The aim is to find the thickness of a film with (110) faces at which InSb (zinc blende) has a minimum direct gap of 1.099 eV to within 0.020 eV, using HSE06 in VASP 6.6.1. Before the calculations, the structures were relaxed using r2SCAN. We can carry out calculations at 6.9, 9.2, 11.5 and 13.8 Å, and at no other settings.

We started at 11.5 Å, which gives 1.195 eV.

Too high, but a single run gives no direction, so we added a run at 13.8 Å. It gives 1.098 eV.

This is close enough to 1.099 eV, and the search ends after two runs.